# The density of Al2S3 (Cc) as a function of biaxial strain in the (001) plane

Our task is to find the biaxial strain in the (001) plane that brings the density of Al2S3 (Cc) to 2.410 g/cm³, within 0.009 g/cm³. Each trial is a calculation with PBEsol, run in VASP 6.6.1. Only a fixed set of settings can be run: -4.5, -3, -1.5 and 0 %.

Our first run is at 0 %. It yields 2.348 g/cm³. Here the result is too low. Since stretching a crystal usually lowers its density, we can tell where to look rather than guess. The next run uses -3 %, and it yields 2.467 g/cm³. Following the straight line through the last two runs leads to about -1.6 %. So the next run is at -1.5 %, which yields 2.406 g/cm³. That value is near enough to the target, so we stop after three runs.

The table below lists every run described above, in the order in which it was made.

| strain (%) | density (g/cm³) |
|---|---|
| 0 | 2.348 |
| -3 | 2.467 |
| -1.5 | 2.406 |